The question is at which biaxial strain in the (111) plane the density of ZnCu (CsCl type) reaches 8.169 g/cm³, within 0.010 g/cm³. Calculations with SevenNet-0 in SevenNet 0.13.0 answer it. No settings other than -1, 0, +1 and +2 % were accessible to the calculations.

The first run, at 0 %, gives 8.248 g/cm³.

The value so far is too high. Since stretching a crystal usually lowers its density, the next setting is +1 %, which gives 8.170 g/cm³.

This is close enough to the target, and two runs suffice.